The task: find one of 12 crystals with the wurtzite structure whose longitudinal speed of sound is 3.07 km/s, within 0.20 km/s. We calculate candidates one by one with PET-OMAD-S in UPET 0.3.1. Earlier work gives us the mean nearest-neighbour distance for all candidates. The table collects them.

```
candidate  mean nearest-neighbour distance (Å)
CdO                                      2.186
ZnO                                      1.970
GaSb                                     2.643
BeS                                      2.095
HgS                                      2.542
ZnS                                      2.319
CuBr                                     2.411
BN                                       1.559
MgSe                                     2.569
CuI                                      2.574
InAs                                     2.636
GaP                                      2.352
```

The choice follows a trend from earlier results for crystals with the wurtzite structure: a larger mean nearest-neighbour distance mostly comes with a lower longitudinal speed of sound.

The search begins with ZnS, at a longitudinal speed of sound of 5.39 km/s. We need a lower value, so we move to a larger mean nearest-neighbour distance. HgS has 2.542 Å and gives 3.16 km/s. That matches the target of 3.07 km/s, and we stop here after two runs.